The task is to find the strain along [110] under uniaxial stress at which VPt3 (I4/mmm) has a mean nearest-neighbour distance of 2.6631 Å, to within 0.0040 Å. Calculations with PBEsol, performed in GPAW 26.7.0, provide the answer. Each run must use one of the following settings: -3, -2, -1 and 0 %.

The first run, at 0 %, gives 2.7170 Å. The value obtained so far is too high. Since stretching a crystal usually moves its atoms apart, the next run uses −2 %, which gives 2.6626 Å. This result lies within the tolerance of the target, and the search ends here. An interpolation between the runs places the exact value of 2.6631 Å at about −1.98 %.